The maximum zone-centre phonon frequency without LO shift is to be calculated with PET-MAD-S 1.6 in UPET, one crystal at a time, until one of 14 crystals that contain indium is found with a value of 660.5 cm⁻¹, within 30.0 cm⁻¹. For each candidate, the table lists the bulk modulus obtained in earlier calculations.

| candidate | structure | bulk modulus (GPa) |
|---|---|---|
| In6Sb5As | Cm | 45.1 |
| Ti3InN4 | Pm-3m | 257.9 |
| AlInAs2 | R3m | 62.6 |
| Ga2In4As3P3 | Cm | 62.9 |
| Ga3In2P5 | R3m | 72.1 |
| InCuAg2 | Pmm2 | 91.8 |
| Ga2In3P5 | Imm2 | 68.9 |
| VInSi2O8 | I-4m2 | 218.1 |
| NaInW2O8 | I-4 | 98.2 |
| Ga2InAu3C3 | P-62m | 120.5 |
| InCuO2 | P6_3/mmc | 134.0 |
| AlIn4As4P | R3m | 60.3 |
| InAuPdSn | P3m1 | 89.4 |
| In5Sb2As2P | R3m | 51.0 |

A guide for the search comes from earlier results for crystals that contain indium. Within this group, a higher bulk modulus mostly goes with a higher maximum zone-centre phonon frequency without LO shift.

Starting with In6Sb5As, the calculated maximum zone-centre phonon frequency without LO shift is 198.8 cm⁻¹. The result lies below the target, which points to a higher bulk modulus. The next candidate is InCuO2, with 134.0 GPa, and it gives 712.9 cm⁻¹. Joining the last two results by a straight line gives a bulk modulus of roughly 124.9 GPa for the target. The nearest candidate left is Ga2InAu3C3 (120.5 GPa), and it gives 649.5 cm⁻¹. With this the search is complete. This crystal meets the target of 660.5 cm⁻¹ within the tolerance.